Here the question is at what biaxial strain in the (001) plane the minimum direct gap of CaCO3 (Pnma) comes to 4.728 eV within 0.007 eV, and it is answered by AM05 calculations run in VASP. Before these calculations, the structures had been relaxed with r2SCAN. Only the settings -1.6, -0.8, 0, +0.8 and +1.6 % were accessible in the calculations.

The first run, at 0 %, gives 4.746 eV.

With the result too high and no direction yet known, a second calculation at +1.6 % gives 4.801 eV.

Joining the last two runs by a straight line gives an estimate of about -0.52 %, and the closest setting that can be used, -0.8 %, gives 4.713 eV.

For the neighbouring settings -0.8 % and 0 %, the results lie on either side of 4.728 eV, yet neither is close enough. The search therefore ends without a match. The nearest result, 4.713 eV, belongs to -0.8 %, and a linear estimate puts the target at about -0.44 %.